Using PBEsol in VASP 6.6.1, runs at several settings of the strain along [1-100] under uniaxial stress are made until the density of GaN (wurtzite) lies within 0.006 g/cm³ of 6.060 g/cm³. The available settings are limited to -2, -1, 0, +1 and +2 %.

The search begins at 0 %, with a result of 6.120 g/cm³. Given that stretching a crystal usually lowers its density and that the present value is too high, the next run uses +2 %. Its result is 6.057 g/cm³. With this result inside the tolerance, the search is complete after two runs. By interpolation, the setting for exactly 6.060 g/cm³ is about +1.90 %.